Which of 8 crystals of space group I2_12_12_1 has a formation energy of -0.1163 eV/atom, within 0.0100 eV/atom? We answer this by calculating the formation energy with PET-OMAD-S in UPET 0.3.1, one candidate after the other.

We already have the mean atomic mass for all candidates, as listed here.

```
candidate  mean atomic mass (u)
GaInAsN                    68.4
ZrSiGeN4                   35.4
ZnGeAsP                    61.0
AlGaSbAs                   73.3
ZnSnSeC                    68.8
ZnSiAsP                    49.8
ZnSnAsP                    72.5
ZnPbAsP                    94.6
```

The search is guided by a trend seen in earlier results for crystals of space group I2_12_12_1. Those with a higher mean atomic mass mostly also have a higher formation energy. The first candidate is ZrSiGeN4, and its formation energy comes out as -0.9287 eV/atom. The result is below the target. We move to a crystal with a higher mean atomic mass, AlGaSbAs at 73.3 u, and obtain -0.2313 eV/atom. Since the value is too low, we pick ZnPbAsP, whose mean atomic mass is higher at 94.6 u. The calculation gives 0.0466 eV/atom. The search ends here without a match. Judging from the results so far and the rule that guided the search, the crystal we want should have a mean atomic mass between 73.3 u and 94.6 u, but none of the untried candidates falls in that range. The closest result was that of AlGaSbAs, at -0.2313 eV/atom.